GPAW 26.7.0 calculations with PBEsol guide the search. The target is a volume per atom of 14.30 Å³ for AgAuF4 (I4/mcm), within 0.03 Å³. We vary the biaxial strain in the (001) plane. Our data set gives results at -2, -1, 0, +1 and +2 % only.

We start at 0 %. The result is 14.56 Å³. Physics points the way here: stretching a crystal usually gives it more volume. With the value too high, we pick -1 %. The result is 14.42 Å³.

We draw a straight line through the last two results. It hits the target near -1.9 %. We run at -2 %, the closest setting, and get 14.29 Å³. This is close enough. We end the search here.